For Sc2Ta2Al3 (P6/mmm), we seek the biaxial strain in the (0001) plane at which the mean nearest-neighbour distance comes to 2.717 Å within 0.002 Å, using PBEsol calculations in GPAW. Calculations are available only at -1, -0.5, 0, +0.5 and +1 %, so the answer must be chosen from these settings.

The search begins at -1 % with a value of 2.685 Å. Because stretching a crystal usually moves its atoms apart, a value that is too low calls for a move to -0.5 %. That setting gives 2.694 Å. The last two points, joined by a straight line, meet the target at roughly +0.78 %. The closest available setting is +1 %, with a result of 2.716 Å. The target of 2.717 Å is thereby reached within the tolerance, after three runs in total.